I searched for the strain along [001] under uniaxial stress at which the effective hole mass of InCu7O4 (C2/m) comes to 1.480 mₑ, with a tolerance of 0.004 mₑ, running PBE in GPAW. Keep in mind that I can only compute at -1, -0.5, 0, +0.5 and +1 %.

I started at 0 % and got 1.467 mₑ. This is below the target, but one run isn't enough to know where to go, so the second run was at -0.5 %, giving 1.448 mₑ. Linearly, the last two runs point to about +0.34 %. I used +0.5 %, the nearest available setting, which comes out at 1.482 mₑ. That falls inside the tolerance, and the search took three runs in total.

I've put every run from above into the table below, in chronological order.

```json
[
  {"strain (%)": 0, "hole mass (mₑ)": 1.467},
  {"strain (%)": -0.5, "hole mass (mₑ)": 1.448},
  {"strain (%)": 0.5, "hole mass (mₑ)": 1.482}
]
```